Using PBEsol in VASP, we look for the pressure at which LaOs4As12 (Im-3) has a lattice parameter a of 8.44 Å, give or take 0.01 Å. Calculations are only available at the following settings: 0, 3, 6 and 9 GPa.

We start at 0 GPa, which gives 8.54 Å. With the value too high at this point, the physics helps: pressure usually shortens the lattice parameters. Following that, the next setting is 6 GPa, which gave 8.44 Å. This is close enough to the target of 8.44 Å, and the search ends after two runs.